**What biaxial strain in the (0001) plane gives CoGeBi2O6 (R3) the density we are after**

Calculations with LDA, run in VASP, are used to find the biaxial strain in the (0001) plane that brings the density of CoGeBi2O6 (R3) to 9.355 g/cm³, allowing 0.009 g/cm³ either way. Any answer has to come from a short list, since runs are available at -2.25, -1.5, -0.75 and 0 % and nowhere in between.

We begin at 0 %, which yields 9.294 g/cm³. So far the value is too low. Since stretching a crystal usually lowers its density, the next setting to try is -0.75 %, which gives 9.354 g/cm³. Close enough to the target of 9.355 g/cm³, that result ends the search.